Biaxial strain in the (0001) plane as a means of setting the volume per atom of BaGaAg2 (R-3m)

For BaGaAg2 (R-3m), the question is which biaxial strain in the (0001) plane brings the volume per atom to 26.158 Å³, within 0.030 Å³. This is answered by calculations with PBEsol in VASP. Runs are limited to 0, +0.5, +1 and +1.5 %, and no intermediate settings are available.

At 0 %, the starting point, the result is 25.741 Å³. Physically, stretching a crystal usually gives it more volume. As the value so far is too low, the next run was made with +0.5 %, which yields 25.909 Å³. The last step went the right way but not far enough, so the next run is at +1.5 %, further on. It gives 26.229 Å³. With the target between the values at +0.5 % and +1.5 %, the next setting is +1 %, lying between them. The result is 26.073 Å³. The target of 26.158 Å³ falls between the results obtained for +1 % and +1.5 %, two adjacent settings, and both miss it by more than the tolerance. The search therefore ends with +1.5 % as the closest setting, at 26.229 Å³. A straight line through the two results reaches the target near +1.27 %.